Among 10 crystals of space group P2_1/m, I searched for the one whose band gap is 3.96 eV, with a tolerance of 0.20 eV. I calculated the band gap for each candidate in turn using r2SCAN in Quantum ESPRESSO 7.5. Before these calculations, I had relaxed the crystal structures with PBEsol.

The table below lists the mean atomic mass of each candidate, which was already known.

```
candidate,mean atomic mass (u)
KHS,24
RbHS,40
PdPtSi2,89
Li2CO3,12
ZrTiSi2,49
CoNiPd2Pt2,120
Ag2CO3,46
NaHO,13
Na2NiO2,27
LaCN2Cl,43
```

Earlier results for crystals of space group P2_1/m show that those with a higher mean atomic mass mostly have a smaller band gap. I used this to guide my choice.

For CoNiPd2Pt2, the first candidate, I got a band gap of 0.00 eV. To bring the result up, I went to Ag2CO3, which has a lower mean atomic mass (46 u). Its result was 0.76 eV. Since the result was below the target, I moved to a lower mean atomic mass and tried Li2CO3 (12 u), which gave 5.62 eV. I drew a straight line through my last two results, which reaches the target at a mean atomic mass of roughly 24 u. I therefore chose KHS, whose mean atomic mass is 24 u, and got 3.89 eV. So this is the crystal I was searching for, and I stopped at this point.